Which of 12 crystals of space group Pnma that contain silicon has a transverse speed of sound of 2.828 km/s, within 0.050 km/s? To find out, the transverse speed of sound is calculated for one candidate at a time with PBEsol in VASP 6.6.1. For each candidate, the mean atomic mass is known in advance, as shown in the following table.

```
candidate  mean atomic mass (u)
HfFeSi                       87
ZrNiSi                       59
ZrPdSi                       75
ZrSi                         60
PdSi                         67
TiNiSi                       45
LaSi                         83
HfNiSi                       88
ZrPtSi                      105
ScPdSi                       60
HfPtSi                      134
NbPtSi                      105
```

For crystals of space group Pnma that contain silicon, earlier results suggest that the mean atomic mass and the transverse speed of sound tend to move in opposite directions: a higher mean atomic mass mostly comes with a lower transverse speed of sound. This guides the choice of candidates.

Our first calculation is for PdSi, and it returns a transverse speed of sound of 2.959 km/s. Since the value lies above the target, we turn to a crystal with a higher mean atomic mass, namely ZrPdSi with 75 u, and obtain 3.582 km/s. With ZrPdSi, the value moved away from the target rather than toward it. This shows that the mean atomic mass is not the only factor, and the search goes on. Being above the target, the result points toward a higher mean atomic mass, so we calculate ZrPtSi (105 u) and find 3.195 km/s. A straight line through the last two results puts the target at a mean atomic mass of about 133 u. Of the candidates left, HfPtSi comes nearest, at 134 u, and it gives 2.809 km/s. With that, the search is over, since this crystal matches the target within the tolerance after four runs.